Among 8 crystals that contain strontium, the aim was to find one with a minimum direct gap of 3.3 eV within 0.2 eV. The minimum direct gap was calculated for one candidate at a time with PBE in VASP. Previously calculated values of the formation energy for the candidates are summarised below.

\begin{tabular}{lrr}
\hline
candidate & structure & formation energy (eV/atom) \\
\hline
Sr2NbAlO6 & P4/mmm & -2.97 \\
SrZrAl2O6 & P-3m1 & -2.93 \\
SrMgF4 & P4/mmm & -3.55 \\
SrScTaZnO6 & F-43m & -2.37 \\
SrTiO3 & Amm2 & -3.16 \\
SrF2 & Pnma & -3.89 \\
BaSrTi2O6 & Imm2 & -3.12 \\
SrCaTi2O6 & Pmm2 & -3.14 \\
\hline
\end{tabular}

Earlier results for crystals that contain strontium had shown a tendency for those with a higher formation energy to have a smaller minimum direct gap, and the search made use of this.

A first calculation for SrCaTi2O6 yielded a minimum direct gap of 2.4 eV. Since the value fell short of the target, the next candidate had a lower formation energy. This was SrTiO3 (−3.16 eV/atom), which gave 2.5 eV. The result was too low, so a crystal with a lower formation energy was chosen next: SrMgF4, with a formation energy of −3.55 eV/atom. It gave 5.8 eV. No further candidate was calculated. Taken together, the results and the search rule indicated formation energy between −3.55 eV/atom and −3.16 eV/atom for the wanted crystal, yet no untried candidate had a value there. Of all the results, that of SrTiO3 came closest, with 2.5 eV.